This search goes through 9 crystals of three elements to find one with an effective hole mass of 0.875 mₑ within 0.100 mₑ. The calculations use PBEsol in VASP, one crystal at a time.

For each candidate, the band gap is already known from previous calculations. The values are:

```
candidate,band gap (eV)
ZrSiO4 (Pmc2_1),4.477
Si5SnC6 (C2),1.300
TaSbO4 (Pc),2.071
LiAgH2 (Pmn2_1),1.576
MgZn3Se4 (Pm),1.446
WGe2O5 (C2/m),2.612
ZnCd4Se5 (I-4m2),0.550
CuAg3I4 (P-43m),1.061
Sc5InN6 (P-6m2),1.020
```

In earlier results for crystals of three elements, crystals with a larger band gap were mostly found to have a larger effective hole mass. This is taken into account when selecting the next candidate. The first candidate is Sc5InN6, and its effective hole mass comes out as 0.298 mₑ. The result lies below the target. We therefore move to a larger band gap and calculate MgZn3Se4 (1.446 eV), which yields 0.307 mₑ. Since the value is too low, the next candidate is TaSbO4, with a larger band gap of 2.071 eV. Its result is 0.838 mₑ. The search is complete after three runs, with this crystal as the result.